The question for BeAg2SnSe4 (I-4) is which thickness of a film with (100) faces gives a surface energy of 0.750 J/m² within 0.002 J/m². Runs with r2SCAN in the unnamed code settle it. Runs are possible only at 5.9, 8.8, 11.8 and 14.7 Å, so the answer is limited to these settings.

The first run, at 8.8 Å, gives 0.659 J/m².

The result falls short of the target. To find the direction, we run at 5.9 Å and obtain 0.580 J/m².

Reversing direction, the run at 11.8 Å returns 0.750 J/m².

That meets the target of 0.750 J/m² within the tolerance. The search ends after three runs.

The table below lists all runs described above, in the order in which they were made.

```
thickness (Å)	surface energy (J/m²)
8.8	0.659
5.9	0.580
11.8	0.750
```